## Picking one of the crystals of space group Pm-3m by its bulk modulus

Take 14 crystals of space group Pm-3m. We look for a bulk modulus of 57 GPa, with a tolerance of 9 GPa. We calculate one crystal after another with PET-OMat-S in UPET 0.3.1. First, the known values. Earlier calculations give each candidate's volume per atom, as listed here.

```
candidate  volume per atom (Å³)
Al8CoNi3                   15.2
Ni3NCl3                    13.8
Mg3AsH3                    17.2
Nb15In                     18.5
Re3SnC                     14.4
Sc3TiN4                    11.0
SbO                        17.0
Hf3NbC4                    12.2
ScMn3S4                    17.1
Mg8SiGe3                   21.8
Sc3AlC                     18.4
GaFe3N                     10.3
V4CN3                       8.8
CoW15                      15.9
```

Here is a rule of thumb for crystals of space group Pm-3m. When the volume per atom is larger, the bulk modulus is mostly lower. Earlier results support this, and we use it to choose.

1. We start with GaFe3N. The result is 142 GPa.
2. The value is above the target. Next comes a crystal with a larger volume per atom: Ni3NCl3, at 13.8 Å³. Its result is 98 GPa.
3. Use the last two results for a linear estimate. It gives a volume per atom near 17.1 Å³. The best match left is ScMn3S4, at 17.1 Å³, which gives 72 GPa.
4. Draw a straight line through the last two results. It puts the target at a volume per atom of about 19.0 Å³. Of the crystals left, Nb15In comes nearest, at 18.5 Å³. It gives 159 GPa.
5. The rule of thumb fails for Nb15In. Its result is further from the target. The volume per atom is only part of the picture. As the value is too high, I went on to Mg8SiGe3, whose volume per atom of 21.8 Å³ is larger. The calculation gives 56 GPa.

This meets 57 GPa within the tolerance. So the search has found its crystal.